At which pressure does the lattice parameter c of Zr3Ti5Si8 (Pmm2) reach 8.983 Å, within 0.010 Å? Calculations with r2SCAN in VASP are used to find it. Only the settings 0, 2, 4 and 6 GPa are available for runs.

Starting at 6 GPa gives 8.904 Å. The current value is too low. Since pressure usually shortens the lattice parameters, the next run uses 2 GPa, which gives 9.074 Å. From the last two runs, a linear estimate gives roughly 4.1 GPa. The closest setting that can be used is 4 GPa. It yields 8.987 Å. That meets the target of 8.983 Å. Search complete.